## Target lattice parameter a for ScAuGe (P6_3mc): search over pressure

This search targets a lattice parameter a of 4.24 Å, within 0.01 Å, for ScAuGe (P6_3mc), varying the pressure. All runs use PBEsol in GPAW. Calculations are available only at the following settings: 0, 2.5, 5 and 10 GPa.

Run 1 is made at 0 GPa and gives 4.32 Å.

It is known that pressure usually shortens the lattice parameters. As the value was too high, the search moved to 5 GPa, and the result was 4.27 Å.

Linear estimation from the last two runs places the target near 8.0 GPa. The closest available setting, 10 GPa, gives 4.24 Å.

This meets the target within the tolerance. In total, three runs were needed.